**Tuning the strain normal to the plane of MgZn5O6 (R3) by biaxial strain in the (0001) plane**

To pin down the biaxial strain in the (0001) plane at which MgZn5O6 (R3) had a strain normal to the plane of −2.0 %, within 0.2 %, a series of MACE-MPA-0 runs was made in MACE. Only a fixed set of settings was available for the simulations: -2, -1, +1 and +2 %.

The initial run was made at −2 % and gave 1.9 %. With the current value too high, the search drew on a basic fact: a crystal that is stretched in a plane usually gets thinner across it. Following it, the next run was made at −1 % and gave 0.9 %. Fitting a straight line to the last two runs gave an estimate of about +1.9 %. The closest available setting was +2 %, and it yielded −1.9 %. The value was within the tolerance of the target, which ended the search after three runs.

Each run mentioned above is listed here in the order in which it was done.

```json
[
  {"strain (%)": -2, "normal strain (%)": 1.9},
  {"strain (%)": -1, "normal strain (%)": 0.9},
  {"strain (%)": 2, "normal strain (%)": -1.9}
]
```